# Picking a candidate from crystals of space group Fm-3m with a given formation energy

The question is which of 13 crystals of space group Fm-3m has a formation energy of -1.1252 eV/atom, within 0.1000 eV/atom. The formation energy is calculated with r2SCAN in GPAW 26.7.0, one candidate at a time.

From earlier calculations we already know the mean nearest-neighbour distance of each candidate:

| candidate | mean nearest-neighbour distance (Å) |
|---|---|
| K3PCl6 | 2.7258 |
| Rb2SnCl6 | 2.6992 |
| Ba2SnPbO6 | 2.2494 |
| K3SbCl6 | 2.9185 |
| LuAl2BiO6 | 2.0124 |
| Cs2AgSbI6 | 3.2547 |
| La2AlFeSe6 | 2.6617 |
| In3Bi | 3.3299 |
| Rb2InCuCl6 | 2.7194 |
| AuW3 | 2.7734 |
| Rb2PtCl6 | 2.5970 |
| LuYAl2O6 | 1.9902 |
| Cs3BiBr6 | 3.2136 |

What helps in picking candidates is that, for crystals of space group Fm-3m, earlier results mostly pair a larger mean nearest-neighbour distance with a higher formation energy. Starting with Rb2InCuCl6, the result is -1.6110 eV/atom. That is too low, so the next candidate should have a larger mean nearest-neighbour distance: K3SbCl6, with 2.9185 Å. It gives -1.6886 eV/atom. That goes against the rule of thumb: K3SbCl6 is further from the target, so the mean nearest-neighbour distance alone doesn't decide it. We are below the target, so I chose Cs3BiBr6, which has a larger mean nearest-neighbour distance (3.2136 Å). The calculation gives -1.6680 eV/atom. To bring the value up, the next candidate needs a larger mean nearest-neighbour distance. That is In3Bi, with 3.3299 Å, which gives 0.0582 eV/atom. A straight line through the last two results puts the target at a mean nearest-neighbour distance of about 3.2502 Å. Of the remaining candidates, Cs2AgSbI6 comes nearest (3.2547 Å), and it gives -1.1102 eV/atom. So this crystal is the one, found after five runs.